To find which of 9 crystals with the half-Heusler structure has a minimum optical phonon frequency of 101 cm⁻¹, within 5 cm⁻¹, we run PET-OMat-S calculations in UPET 0.3.1 on one candidate at a time. From earlier calculations we already know the bulk modulus for each candidate:

```
candidate  bulk modulus (GPa)
VFeSb                     150
TmNiAs                    109
NiCuSi                    147
TaCoSn                    166
BaSrSi                     23
AlInPt                    108
GaInPt                     85
VNiSi                     158
InAuSn                     51
```

Among crystals with the half-Heusler structure, a higher bulk modulus mostly goes with a higher minimum optical phonon frequency, according to earlier results. This helps us choose.

First comes GaInPt: 118 cm⁻¹. Too high. We pick a crystal with a lower bulk modulus, InAuSn (51 GPa), and get 101 cm⁻¹. This is the crystal we were looking for.